Calculations with PET-OMAD-S, run in UPET, are used to find the pressure that gives Au (fcc) a change in volume per atom of -2.19 % within 0.30 %. The runs are restricted to the settings 4, 8, 12 and 16 GPa. Intermediate values cannot be computed.

At 12 GPa, the first calculation yields -6.04 %. Since the result lies below the target and the direction is not yet known, a second run is made at 16 GPa, giving -7.68 %. Drawing a straight line through the last two results places the target at about 2.6 GPa. The run is made at 4 GPa, the nearest setting, and gives -2.38 %. This value meets the tolerance, and no further runs are needed.